### Screening crystals of space group R3 for a target volume per atom

There are 14 crystals of space group R3. We need one with a volume per atom of 9.4 Å³ within 0.5 Å³. Each candidate is run separately with PET-MAD-S 1.6 in UPET.

Candidates and their known mean atomic mass:

| candidate | mean atomic mass (u) |
|---|---|
| Ga2InP3 | 57.86 |
| Li2HfWO6 | 47.22 |
| Ru4SiPb3 | 131.75 |
| K6NbAsSe8 | 64.64 |
| LiV2HO6 | 20.58 |
| Al3Pd4Ge | 72.41 |
| AlB5N6 | 13.76 |
| Al2GaInSe6 | 71.23 |
| Mg2TiSiO6 | 22.06 |
| Li2VBiO6 | 36.98 |
| InB2P3 | 38.23 |
| Ga7As6P | 69.18 |
| Mg2TiSnO6 | 31.12 |
| AlGa5As6 | 68.76 |

The choice follows a trend seen in earlier results. For crystals of space group R3, those with a higher mean atomic mass mostly have a larger volume per atom. K6NbAsSe8 is calculated first and gives 32.1 Å³. Too high, so we look for a lower mean atomic mass. AlB5N6 has 13.76 u. It gives 6.6 Å³. The last two results, on a straight line, point to a mean atomic mass of about 19.35 u. LiV2HO6 (20.58 u) is nearest and gives 9.4 Å³. That matches the target of 9.4 Å³. This is the crystal sought.